The target is a minimum direct gap of 1.035 eV for H3C3S (P2_1/c), within 0.030 eV, and the setting to be found is the pressure. All runs use r2SCAN+D3(BJ) in the unnamed code. The available settings are limited to 0, 2, 4, 6 and 8 GPa, and no runs are possible between or beyond them.

The first run, at 0 GPa, gives 1.596 eV. The starting setting sat at the edge of what is available, and the value it produced is too high. That leaves only settings on one side. Running 4 GPa next gives 1.160 eV. Drawing a straight line through the last two results gives about 5.1 GPa for the target. The closest setting that can be run is 6 GPa. It gives 1.018 eV. This meets the tolerance, and no further runs are needed.